Screening crystals that contain bismuth for a target effective electron mass

We are looking for a crystal among 13 crystals that contain bismuth whose effective electron mass is 0.54 mₑ, to within 0.02 mₑ. Each candidate is calculated with PBEsol in the unnamed plane-wave code, one after the other. We start from the band gap of each candidate, which earlier calculations provide:

```
candidate   structure  band gap (eV)
SrBiSbO6         P312           1.76
K2TaBiO6        Fm-3m           0.66
LaIn2BiO6         R32           1.95
ScBi3Se2O4       Amm2           1.30
LaGa2BiO6       I-42m           2.43
KBi4IO6        P6/mmm           2.00
Bi2SeCl2O       P-4m2           0.77
LuBiO4           C2/c           0.50
YBiSeO2          Cmcm           1.45
Li2BiAsO6          R3           1.75
Cs2BiSbTe4       C2/m           0.77
LaSc2BiO6         R32           1.86
LiBiPCl        Pmn2_1           0.56
```

A useful guide comes from earlier results for crystals that contain bismuth: where the band gap is larger, the effective electron mass is mostly larger as well.

1. Our first calculation was for LaIn2BiO6. Its effective electron mass is 0.64 mₑ.
2. Since the value is too high, we picked YBiSeO2, which has a smaller band gap of 1.45 eV. The result is 0.55 mₑ.

With this value inside the tolerance, the search is complete and this crystal is the answer.